Setting the strain along [001] under uniaxial stress to reach a target volume per atom in ZrHf3O8 (P-42m)

We sought the strain along [001] under uniaxial stress at which the volume per atom of ZrHf3O8 (P-42m) reaches 10.74 Å³, within 0.01 Å³. The volume per atom was calculated with PBEsol in the unnamed code. Only -3, -2, -1 and 0 % are available as settings for the runs.

The run at −1 % gives 10.90 Å³. The current result is too high. Because stretching a crystal usually gives it more volume, the search moved to −3 %, which gave 10.74 Å³. The target was 10.74 Å³, and this result is within the tolerance. The search ended after two runs.